The goal is a density of 5.325 g/cm³ for AsI3 (R-3), within 0.050 g/cm³. The setting varied is the pressure. Calculations use r2SCAN+D3(BJ) in VASP 6.6.1. The available settings are limited to 0, 1, 2 and 4 GPa.

The first run is at 2 GPa. It gives 5.595 g/cm³.
The value so far is too high. Since pressure raises the density, the next setting is taken from the side this points to. That setting is 1 GPa. It gives 5.359 g/cm³.
The target of 5.325 g/cm³ is reached within the tolerance. The search stops after two runs.